# Screening crystals that contain calcium by volume per atom

We are looking among 12 crystals that contain calcium for one with a volume per atom of 14.603 Å³, give or take 0.600 Å³. Candidates are calculated one by one with PBE in the unnamed code. We already have the mean atomic mass for all candidates, as shown in the table.

```
candidate             mean atomic mass (u)
CaZr2SnSe6 (P4/mmm)                   81.5
Ca3ZrAs2C (P-6m2)                     53.3
CaLi2Mn3O8 (R-3m)                     24.8
Ca3SnO (Pm-3m)                        51.0
Ca2InN (Cmcm)                         52.2
Ca2In2O5 (Ima2)                       43.3
Ca2Sc2O5 (Ima2)                       27.8
CaHfH6 (R-3m)                         28.1
CaSe (rock salt)                      59.5
NaCa2Nb3O10 (P4/mmm)                  33.9
CaIrSi3 (I4mm)                        63.3
CaBe2P2 (P-3m1)                       24.0
```

Earlier work on crystals that contain calcium gives a useful rule of thumb: higher mean atomic mass, mostly larger volume per atom. That is what steers the next pick.

Starting with Ca2Sc2O5, we get a volume per atom of 13.871 Å³.

Too low. Next is CaHfH6, whose mean atomic mass is higher at 28.1 u, and it gives 7.634 Å³.

The result for CaHfH6 goes the opposite way from what the rule of thumb suggests. Clearly more than mean atomic mass is at play here. We keep going. We fell short, so the next pick has a higher mean atomic mass. That is Ca3SnO, with 51.0 u, giving 22.732 Å³.

The straight line through the two most recent results hits the target at about 38.7 u in mean atomic mass. Nearest remaining is Ca2In2O5, at 43.3 u, giving 14.616 Å³.

The search is done, since this crystal is the match. Total: four runs.